I looked for the pressure that brings the mean nearest-neighbour distance of ZnS (wurtzite) to 2.3058 Å, within 0.0030 Å, using Stillinger-Weber in LAMMPS 22 Jul 2025 and trying one setting after another. I should add that I can only run the calculations at 0, 2.5, 5 and 10 GPa and at nothing in between.

The first setting was 2.5 GPa, with a result of 2.3203 Å.

The value so far was too high, and since pressure usually brings the atoms closer together, the next setting had to lie on the side that corrects this. I chose 10 GPa, which gave 2.2855 Å.

From a linear estimate based on the last two runs, the target should lie near 5.6 GPa, so I went to the nearest available setting, 5 GPa, and got 2.3058 Å.

Since this lies within the tolerance, the search was complete after three runs.